Finding the biaxial strain in the (0001) plane that gives NbSiC2 (P3m1) its wanted density

The aim is to find the biaxial strain in the (0001) plane at which NbSiC2 (P3m1) attains a density of 4.89 g/cm³, to within 0.01 g/cm³. Calculations with r2SCAN in VASP provide the answer. Runs are available at -1, 0, +1 and +2 % and at no other settings.

A first run at +1 % returns 4.83 g/cm³.

The search now has a value that is too low. Because stretching a crystal usually lowers its density, it turns to −1 %, and this run produces 4.96 g/cm³.

A linear estimate places the target at about +0.1 %. Taking the nearest available setting, 0 %, we obtain 4.90 g/cm³.

With this result inside the tolerance, the search concludes.